**Matching a wanted effective hole mass across crystals that contain strontium**

Among 9 crystals that contain strontium, the aim is to find a crystal with an effective hole mass of 0.195 mₑ, within 0.040 mₑ. Each candidate is calculated in turn, using PBEsol+D3 in SIESTA.

The table below lists the band gap of each candidate, as known from earlier calculations.

| candidate | structure | band gap (eV) |
|---|---|---|
| BaSrO4 | I422 | 2.321 |
| SrCaS2 | P4/mmm | 2.204 |
| SrCaO4 | I422 | 2.471 |
| SrMgSe2 | R-3m | 2.375 |
| BaSrO4 | Cmmm | 2.433 |
| SrMgO4 | I422 | 2.391 |
| SrO | rock salt | 3.147 |
| BaSrCd4P4 | C2/m | 0.926 |
| Sr2Sb2S3O2 | C2/m | 0.850 |

The choice is guided by earlier results for crystals that contain strontium, where the effective hole mass is mostly larger when the band gap is larger.

1. Beginning with BaSrO4 (I422), the workflow obtains an effective hole mass of 1.201 mₑ.
2. This is too high, so the next candidate should have a smaller band gap. The choice is BaSrCd4P4, whose band gap is 0.926 eV, and it gives 0.170 mₑ.

This crystal is therefore the one the search was looking for, and the search ends after two runs.